The task is to find the thickness of a hydrogen-capped film with (110) faces at which the ionisation energy of GeSn (zinc blende) reaches 4.59 eV, within 0.02 eV. We answer it with PBEsol calculations in VASP. Here the available settings are 4.3, 6.5, 8.6 and 10.8 Å, and results exist for no others.

The search opens with a run at 4.3 Å, which gives 4.88 eV.

We started at one end of the available settings, and the value there is too high. Only the settings on the opposite side can help, so the next run uses 6.5 Å and yields 4.59 eV.

That is close enough to the target, and the search is complete after two runs.